A search of crystals of four elements by density

This section searches 11 crystals of four elements for one with a density of 13.701 g/cm³. A deviation of 0.400 g/cm³ is allowed. Each candidate is calculated separately with MACE-MPA-0 in MACE.

For all candidates, the mean atomic mass is already available. The following table lists it.

```
candidate           mean atomic mass (u)
Fe2Ni2PdPt3 (Pmm2)                   115
Ta3Nb3CN2 (P3m1)                      96
Ca3MgCdO5 (Imm2)                      34
Al4Sb2AsP (Cm)                        57
In5AsP3N (R3m)                        76
Sc2CdPbO6 (P-6m2)                     51
LiLa2TaO6 (P2_1/c)                    56
CaMgZnN2 (P2/c)                       32
Zr2Hf2TiN5 (R-3m)                     66
LaLuSc2O6 (P-3m1)                     50
Ta12AlAgPt2 (P2/m)                   169
```

Earlier results for crystals of four elements show a trend. Those with a higher mean atomic mass mostly have a higher density. We use this to guide the choice.

The first crystal to be calculated is In5AsP3N. It gives 5.040 g/cm³. Since the value is too low, the search moves to a higher mean atomic mass. The next candidate is Ta12AlAgPt2, with 169 u. It gives 16.213 g/cm³. The value lies above the target. A crystal with a lower mean atomic mass is therefore next. This is Fe2Ni2PdPt3, at 115 u. The result is 13.848 g/cm³. The target of 13.701 g/cm³ is met within the tolerance. The search over crystals took three runs.